### Adjustment of the band gap of Sc2Ge2Te5 (P-3m1) through the biaxial strain in the (0001) plane

The aim is to identify the biaxial strain in the (0001) plane for which the band gap of Sc2Ge2Te5 (P-3m1) equals 0.496 eV to within 0.020 eV. This is addressed by calculations with Quantum ESPRESSO at the LDA level. Prior to these calculations, all structures had been relaxed with rVV10. Runs can be carried out at -3, -2, -1 and 0 % and at no other settings.

A first run at −3 % gives 0.358 eV.

A value that was too low was obtained at the extreme setting used first, so that only one side of the range was left to be searched. The calculation with −1 % gave 0.591 eV.

A linear estimate from the last two runs places the target at about −1.8 %. The calculation is therefore performed at −2 %, the closest available setting, and yields 0.483 eV.

This result meets the target within the tolerance. The search was accordingly concluded, three runs having been made in all.